Calculations with r2SCAN in the unnamed code are used to find, among 11 crystals that contain bismuth, a crystal whose minimum direct gap equals 2.53 eV to within 0.08 eV. Only one candidate is calculated at a time.

The candidates are listed below together with their mean atomic masses, which are known in advance.

| candidate | structure | mean atomic mass (u) |
|---|---|---|
| LiSn2BiO6 | P4/mmm | 54.9 |
| KBi4IO6 | P6/mmm | 91.5 |
| LiGe2BiO6 | P4/mmm | 45.7 |
| Li2NbBiO6 | R3 | 41.2 |
| LaSc2BiO6 | R32 | 53.4 |
| CaCdBiF | P4/nmm | 95.1 |
| InBi2BrO4 | P4/mmm | 84.6 |
| AuBiS2 | P-6m2 | 117.5 |
| LaMnBiO | P4/nmm | 104.7 |
| RbBiTe2 | P6_3/mmc | 137.4 |
| Bi2O3 | P-3m1 | 93.2 |

Earlier results for crystals that contain bismuth show that those with a higher mean atomic mass mostly have a smaller minimum direct gap. This was used to guide the choice of candidates.

1. For LaMnBiO, the first candidate, the minimum direct gap is calculated to be 0.95 eV.
2. As the value falls short of the target, a candidate with a lower mean atomic mass is chosen, namely LiGe2BiO6 (45.7 u), which yields 2.89 eV.
3. Assuming a linear relation between the last two points, the target corresponds to a mean atomic mass of roughly 56.6 u. Among the candidates left, LiSn2BiO6 is closest at 54.9 u, and it yields 3.65 eV.
4. The result for LiSn2BiO6 departs from the target despite the rule of thumb. Since the mean atomic mass is evidently not all that matters, the search is continued with the remaining candidates. As the value exceeds the target, a candidate with a higher mean atomic mass is chosen, namely CaCdBiF (95.1 u), which yields 0.74 eV.
5. Since the value is too low, the search moves to a lower mean atomic mass. For InBi2BrO4, with 84.6 u, 2.52 eV is obtained.

This is within the tolerance of the target, 2.53 eV, and this crystal is therefore identified as the one sought. The search ended after five runs.